Which of 8 crystals of space group Cm has an effective electron mass of 0.07 mₑ, within 0.01 mₑ? I calculated the effective electron mass with TPSS in VASP, one candidate at a time. Before the calculations, the crystal structures had been relaxed with r2SCAN.

For each candidate, the band gap is already known from earlier calculations. I collect these values in the following table.

| candidate | band gap (eV) |
|---|---|
| Sc2Al3InN6 | 1.811 |
| Al5Ga3Sb2As6 | 0.822 |
| Al5Ga3Sb8 | 0.554 |
| Al5InSb5As | 0.744 |
| Al3InO6 | 3.366 |
| MgZnCd2Se4 | 1.253 |
| MgZnCd2S4 | 1.845 |
| Y2ScAl8InN12 | 2.767 |

I relied on a trend seen in earlier results for crystals of space group Cm: where the band gap is larger, the effective electron mass is mostly larger as well. I started with Al3InO6, which gives 0.34 mₑ. The result lies above the target, so the next candidate was Sc2Al3InN6, with a smaller band gap of 1.811 eV. Its result is 0.58 mₑ. The rule of thumb failed for Sc2Al3InN6, whose result moved away from the target. The band gap is not the only factor, so I went on with the search. Since the result is too high, the next candidate has a smaller band gap. I chose Al5InSb5As (0.744 eV), which gives 0.10 mₑ. The linear estimate from the last two results is a band gap of about 0.677 eV. Among the remaining crystals, Al5Ga3Sb8 with 0.554 eV is nearest, and its result is 0.06 mₑ. So this is the crystal that the search was meant to find, reached after four runs.